At which biaxial strain in the (001) plane does the minimum direct gap of Ta3NbO10 (Pm) come to 2.72 eV within 0.01 eV? This was determined from a series of LDA calculations performed with VASP. Runs are available at 0, +1.2, +2.4 and +3.6 % and at no other settings.

Starting at 0 %, we obtain 2.83 eV. Since the first run was made at an extreme setting and the value obtained was too high, the remaining settings all lie on one side. Of these, +1.2 % is the next, and it gives 2.77 eV.

A linear estimate based on the last two points places the target near +2.2 %. We therefore ran at +2.4 %, the closest setting available, and obtained 2.72 eV. This lies within the tolerance, and the search ends here.